## Finding the pressure that gives Si3SnO8 (C2) the wanted density

At which pressure does the density of Si3SnO8 (C2) reach 2.9 g/cm³, within 0.1 g/cm³? I ran PBEsol calculations in VASP to find out. The runs are limited to the following settings: 0, 3, 6 and 9 GPa.

At 3 GPa the result is 3.5 g/cm³.

The value so far is too high. Since pressure raises the density, the next run goes to 0 GPa, which gives 2.9 g/cm³. That meets the target of 2.9 g/cm³ within the tolerance. The search is finished.